**Screening crystals of four elements for a specified minimum direct gap**

One candidate at a time, the minimum direct gap of 11 crystals of four elements is calculated with PBEsol in VASP until one comes to 0.6 eV, within 0.1 eV. Previously calculated volume per atom for each candidate:

\begin{tabular}{lr}
\hline
candidate & volume per atom (Å³) \\
\hline
BaCdC2O6 (R-3m) & 13.5 \\
Ca2Mg4Bi3Sb (P3m1) & 29.1 \\
LaScInN3 (I4mm) & 14.2 \\
LuScGa2O6 (P-3m1) & 11.3 \\
Zn2AlCuS4 (I-42m) & 18.7 \\
Na2HfMoO6 (R3) & 11.9 \\
Ba2CaTi3O9 (P4/mmm) & 12.2 \\
K2LiBiCl6 (P4/mmm) & 29.7 \\
TiZn2SiO6 (R3) & 9.3 \\
B6Sb2AsP3 (Pm) & 13.9 \\
MgZnTeSe (P3m1) & 27.3 \\
\hline
\end{tabular}

Earlier results for crystals of four elements show that those with a larger volume per atom mostly have a smaller minimum direct gap. This guides the choice. For LaScInN3, the first candidate, the minimum direct gap comes out as 0.3 eV. To bring the value up, Na2HfMoO6 is taken next, with a smaller volume per atom of 11.9 Å³. It gives 1.8 eV. From the last two points, a linear estimate points to a volume per atom of roughly 13.7 Å³. BaCdC2O6, with 13.5 Å³, is the nearest candidate left. Its result is 2.7 eV. The result for BaCdC2O6 moved away from the target, against the rule of thumb. Volume per atom alone does not decide the outcome. The search continues. Since the value is above the target, a candidate with a larger volume per atom follows: B6Sb2AsP3, at 13.9 Å³. Result: 0.5 eV. It matches the target of 0.6 eV. Search complete after four runs.